**Matching a chosen elastic constant C33 within a set of crystals of space group R3m**

Which of these 11 crystals of space group R3m reaches an elastic constant C33 of 63.42 GPa, to within 3.00 GPa? To find out, we run MACE-MPA-0 calculations in MACE 0.3.16, one crystal after another.

From earlier calculations, the volume per atom of every candidate is already known:

| candidate | volume per atom (Å³) |
|---|---|
| Ni2Cu3AgSn2 | 14.800 |
| Si6SnPb | 24.285 |
| GdAgS2 | 26.618 |
| La2AgIrSb2 | 27.882 |
| Zn3PbS4 | 23.228 |
| Li4ZnIn2Co | 16.058 |
| Ge2SnPb | 30.322 |
| SiSn2Pb7 | 38.392 |
| CdAl2O4 | 11.265 |
| Zn4PbSeS4 | 23.445 |
| MgPbSeC | 23.805 |

Previous results for crystals of space group R3m show elastic constant C33 mostly decreasing as volume per atom increases, so the candidates are chosen with that in mind. Our first calculation is for La2AgIrSb2, with a result of 66.94 GPa. Too high, so we pick a candidate with a larger volume per atom. Ge2SnPb has 30.322 Å³ and gives 64.11 GPa. This crystal meets the target within the tolerance. The search took two runs in total.